Selecting among crystals that contain molybdenum by their density

The question addressed here is which of 10 crystals that contain molybdenum reaches a density of 8.89 g/cm³, allowing a deviation of 0.20 g/cm³. Candidates were calculated singly with PBE in SIESTA. The following table gives the previously known mean atomic mass for every candidate.

| candidate | structure | mean atomic mass (u) |
|---|---|---|
| IrMo2 | fluorite | 128 |
| CoMo2 | fluorite | 84 |
| WMoN | I4_1md | 98 |
| Nb2WMoO8 | Cmm2 | 49 |
| TiMoN | I-4m2 | 53 |
| PtMoSi | half-Heusler | 106 |
| Mo2Pb3O7 | I4/mmm | 77 |
| CuMo3 | R-3m | 88 |
| CsLaMoO5 | P4/nmm | 56 |
| MoSiC | I4mm | 45 |

Among crystals that contain molybdenum, a higher mean atomic mass has in earlier results mostly gone together with a higher density, and the search makes use of this.

1. Starting with WMoN, the result is 13.31 g/cm³.
2. As the result exceeds the target, the search moves to a lower mean atomic mass. The next candidate, TiMoN (53 u), yields 7.23 g/cm³.
3. Linear estimate from the last two points: target at a mean atomic mass of about 65 u. Closest remaining candidate: CsLaMoO5, at 56 u. Result: 4.77 g/cm³.
4. The result for CsLaMoO5 does not follow the expected trend and moves away from the target. The mean atomic mass is therefore only a partial guide, and further candidates are considered. To raise the result, a candidate with a higher mean atomic mass is needed. CuMo3, at 88 u, gives 9.54 g/cm³.
5. Linear estimate from the last two results: a mean atomic mass of about 84 u. The closest remaining candidate is CoMo2, at 84 u. It gives 8.82 g/cm³.

The result falls within the tolerance, so this crystal is the one that was looked for, and the search ends after five runs.